The aim is to find the biaxial strain in the (110) plane at which TiO2 (I4_1/amd) has a density of 3.841 g/cm³, within 0.007 g/cm³. Each run is a PET-MAD-S 1.6 calculation in UPET. Only 0, +1.5, +3 and +4.5 % are possible as settings for the runs.

The first run, at 0 %, gives 3.897 g/cm³. The current result is too high, and stretching a crystal usually lowers its density. The search therefore continues with +1.5 %, which gives 3.845 g/cm³. That meets the target within the tolerance, so the search finishes with two runs.